# Finding the biaxial strain in the (11-20) plane at which SiSn (P3m1) reaches a target in-plane stress

To find the biaxial strain in the (11-20) plane that gives SiSn (P3m1) an in-plane stress of 2.081 GPa (within 0.200 GPa), I ran a series of PBE calculations in CP2K 2026.2. Only the following settings can be run: -2, -1, +1 and +2 %.

The first calculation is at -2 % and yields -2.092 GPa. The value so far is too low. Since more stretching needs more tensile stress, the next setting to try is +1 %, which gives 1.009 GPa. Drawing a straight line through the last two points puts the target near +2.0 %. I used +2 %, the closest available setting, and got 1.964 GPa. That counts as a match for the target, and the search is finished after three runs.

For reference, the table below lists every run from above in the order they were run.

\begin{tabular}{lr}
\hline
strain (\%) & in-plane stress (GPa) \\
\hline
-2 & -2.092 \\
1 & 1.009 \\
2 & 1.964 \\
\hline
\end{tabular}